Using VASP and r2SCAN, we sought the strain along [0001] under uniaxial stress at which the mean nearest-neighbour distance of HfN (NiAs type) comes to 2.2725 Å, with a tolerance of 0.0010 Å. No setting other than 0, +1.2, +2.4 and +3.6 % can be run.

First result: 2.2593 Å, at 0 %. Because stretching a crystal usually moves its atoms apart, a result that is too low points to +2.4 %. That run gives 2.2729 Å. The target, 2.2725 Å, is met within tolerance, and the search ends.